### Searching crystals that contain oxygen for a target maximum zone-centre phonon frequency without LO shift

Which of 11 crystals that contain oxygen has a maximum zone-centre phonon frequency without LO shift of 379 cm⁻¹, within 20 cm⁻¹? We calculated the maximum zone-centre phonon frequency without LO shift with PBEsol in GPAW, one candidate at a time. Earlier calculations provide the mean nearest-neighbour distance for all candidates. The table lists them.

| candidate | structure | mean nearest-neighbour distance (Å) |
|---|---|---|
| BNO4 | I-4 | 1.392 |
| TiSiO4 | I-4 | 1.662 |
| HfTi2SnO8 | P2 | 1.949 |
| HfO | rock salt | 2.265 |
| MgZnO2 | P3m1 | 1.973 |
| MgSb2O6 | P-42_1m | 1.936 |
| AlInCO | P6_3mc | 1.982 |
| MoPbO3 | cubic perovskite | 2.150 |
| BaGeO3 | Amm2 | 1.973 |
| VO | rock salt | 2.073 |
| YNbO4 | P-4m2 | 2.083 |

We guided the choice by a trend seen in earlier results for crystals that contain oxygen. Those with a larger mean nearest-neighbour distance mostly show a lower maximum zone-centre phonon frequency without LO shift.

We began with BNO4, which gives 981 cm⁻¹. The value is too high. The next candidate, AlInCO, has a larger mean nearest-neighbour distance of 1.982 Å and gives 787 cm⁻¹. To lower the result, we chose HfO, whose mean nearest-neighbour distance is larger (2.265 Å). This gives 374 cm⁻¹. It is therefore the crystal we were looking for. The search took three runs.